Calculations with PBEsol in GPAW, made for one candidate at a time, are used to identify which of 13 films with (10-10) faces that contain tellurium has a work function of 4.952 eV, within 0.040 eV.

For each candidate, the mean nearest-neighbour distance is known from earlier calculations and is given here.

```
candidate         crystal structure                     film  mean nearest-neighbour distance (Å)
GeTe(10-10)               NiAs type                   14.7 Å                                 2.85
Ni3P2Te4(10-10)                   –   10 Å, P at the surface                                 2.37
Fe3TeSe2(10-10)                   –  10 Å, Te at the surface                                 2.47
Ni3Te2Se(10-10)                   –  10 Å, Se at the surface                                 2.53
CrTe(10-10)               NiAs type                   14.0 Å                                 2.75
Ni3Te2S(10-10)                    –   10 Å, S at the surface                                 2.51
CsTaTe3(10-10)             P6_3/mmc                    6.9 Å                                 2.98
CrPtTe4(10-10)                P-3m1                   13.7 Å                                 2.63
MnNiTe2(10-10)                P-3m1                    3.5 Å                                 2.62
ScInBiTe3(10-10)                  –   8 Å, Sc at the surface                                 2.88
PdTe(10-10)               NiAs type                   14.4 Å                                 2.74
YInBiTe3(10-10)                   –    8 Å, Y at the surface                                 2.97
Pt2Te3S(10-10)                    –   14 Å, S at the surface                                 2.58
```

Previous results show a trend within films with (10-10) faces that contain tellurium: a larger mean nearest-neighbour distance mostly goes with a smaller work function. The search uses this to choose. As a starting point, CsTaTe3(10-10) is calculated, giving a work function of 3.786 eV. A smaller mean nearest-neighbour distance is needed after this low result, and Fe3TeSe2(10-10), at 2.47 Å, is calculated next, giving 4.609 eV. The value is below the target. Moving to a smaller mean nearest-neighbour distance, the search turns to Ni3P2Te4(10-10) (2.37 Å), which gives 4.976 eV. In total three runs were needed to find the crystal that was looked for.